Using r2SCAN+rVV10 in VASP, we calculate the minimum direct gap of 10 crystals of four elements one after the other until one reaches 4.34 eV within 0.20 eV.

The following table gives, for every candidate, the formation energy known from earlier calculations.

| candidate | formation energy (eV/atom) |
|---|---|
| YSc4GaN6 (Cm) | -1.84 |
| LaLuAl2O6 (Imm2) | -3.70 |
| PtIClO8 (R3) | 0.05 |
| SrZr2PbO6 (P4/mmm) | -3.21 |
| YSc4InN6 (Cm) | -1.84 |
| GeSnTeS (R3m) | -0.24 |
| Mg2ZnSn3O6 (Pm) | -1.83 |
| YScInN3 (Imm2) | -1.43 |
| CuAgSi4N6 (P-6m2) | -0.68 |
| LaScAl2O6 (P-3m1) | -3.47 |

The choice of the next candidate follows a trend seen in earlier results for crystals of four elements: a higher formation energy mostly comes with a smaller minimum direct gap.

1. We begin with YSc4GaN6, which gives 0.81 eV.
2. Too low a value calls for a lower formation energy. With -3.70 eV/atom, LaLuAl2O6 fits, and its calculation yields 4.92 eV.
3. Drawing a straight line through the two latest results, we expect the target at a formation energy of roughly -3.44 eV/atom. LaScAl2O6, with -3.47 eV/atom, lies nearest among the rest. It yields 4.23 eV.

After three runs, LaScAl2O6 yields 4.23 eV and so meets the target.